## Matching a required work function within films that contain silicon

For 10 films that contain silicon I look for a work function of 5.08 eV, allowing 0.04 eV. The work function is calculated in Quantum ESPRESSO with PBEsol, one candidate after another.

Earlier calculations give the following values of mean nearest-neighbour distance for the candidates.

| candidate | crystal structure | film | mean nearest-neighbour distance (Å) |
|---|---|---|---|
| HfCoNiSi2(100) | I-4m2 | 5.5 Å | 2.310 |
| TiPdSi2(010) | P2_1/m | 3.5 Å | 2.452 |
| ZrPtSi(110) | half-Heusler | 4.3 Å | 2.477 |
| SrSi2(001) | P4_132 | 8.1 Å | 2.622 |
| PdPtSiGe(010) | P2_1/m | 5.4 Å | 2.393 |
| HfCo2Si2(100) | I4/mmm | 7.4 Å | 2.314 |
| Ti4AlSi3(001) | – | 10 Å, Al at the surface | 2.483 |
| MoSi2(0001) | P6_222 | 13.1 Å | 2.499 |
| Co2NiSi6(100) | Immm | 7.5 Å | 2.296 |
| WMoSi2Ge2(100) | C2/m | 12.0 Å | 2.591 |

Among films that contain silicon, a larger mean nearest-neighbour distance has mostly gone with a smaller work function in earlier results. I let this guide which candidate to try.

1. A first calculation, for PdPtSiGe(010), gives a work function of 4.69 eV.
2. Since the result lies below the target, I choose a candidate with a smaller mean nearest-neighbour distance. It is Co2NiSi6(100) (2.296 Å), and the result is 5.08 eV.

This crystal meets the target of 5.08 eV, so the search ends here.